## The biaxial strain in the (001) plane needed for a chosen volume per atom in AlGaCu2O4 (Pnnm)

For AlGaCu2O4 (Pnnm), which biaxial strain in the (001) plane brings the volume per atom to 10.46 Å³, within 0.02 Å³? We calculate it with CHGNet 0.3.0, using the chgnet package. Only -4.5, -3, -1.5 and 0 % are possible settings for a run here.

The first calculation is at 0 %, and it gives 10.78 Å³. The value so far is too high. Since stretching a crystal usually gives it more volume, the next setting to try is -1.5 %, and it gives 10.61 Å³. The linear estimate from the last two runs is about -2.8 %. The nearest setting we can use is -3 %: 10.46 Å³. That meets the target: -3 %, with 10.46 Å³, after three runs.